## Which biaxial strain in the (001) plane gives GaCuSe2 (I-42d) the wanted density

The density of GaCuSe2 (I-42d) is to be brought to 5.60 g/cm³ (tolerance 0.01 g/cm³) by varying the biaxial strain in the (001) plane. Each run uses PBEsol in GPAW. The calculations can be done at -1.6, -0.8, 0, +0.8 and +1.6 % and at no other settings.

Initial setting 0 %. Result: 5.57 g/cm³. Current value: too low. Since stretching a crystal usually lowers its density, the next setting is −1.6 %. Result: 5.64 g/cm³.

The last two runs, joined by a straight line, put the target near −0.69 %. At −0.8 %, the nearest setting, the result is 5.60 g/cm³. That meets the target 5.60 g/cm³ within tolerance. Search stopped after three runs.